Finding the biaxial strain in the (0001) plane at which Ba2H3NO6 (P-62m) reaches a target electronic permittivity

Question: at which biaxial strain in the (0001) plane does the electronic permittivity of Ba2H3NO6 (P-62m) reach 2.980, within 0.004? Calculations with PBEsol in VASP answer it. Runs are possible only at 0, +1.2, +2.4 and +3.6 %.

We start at +2.4 % and get 2.921. The value is too low. To learn which way it moves, we run at +3.6 % as well and obtain 2.895. A linear estimate places the target at about -0.3 %. Since 0 % is the nearest available setting, the next run uses it and gives 2.979. The result is close enough to the target of 2.980. The search stops here.

This table collects the runs described above and keeps their original order.

| strain (%) | electronic relative permittivity |
|---|---|
| 2.4 | 2.921 |
| 3.6 | 2.895 |
| 0 | 2.979 |